## Search over biaxial strain in the (010) plane for a target volume per atom in ZnSiO3 (Imm2)

This entry records the search for the biaxial strain in the (010) plane at which the volume per atom of ZnSiO3 (Imm2) reaches 8.81 Å³, within 0.02 Å³. Each run is a PET-OMat-S calculation performed in UPET 0.3.1. Calculations are available only at the following settings: -2, -1, 0, +1 and +2 %.

Starting at 0 %, the value obtained is 9.05 Å³. So far the result is too high. It is known that stretching a crystal usually gives it more volume. The search therefore moves to -2 %, which yields 8.80 Å³. With this result inside the tolerance, the search is complete after two runs. If the runs are interpolated, a value of precisely 8.81 Å³ corresponds to a setting of approximately -1.92 %.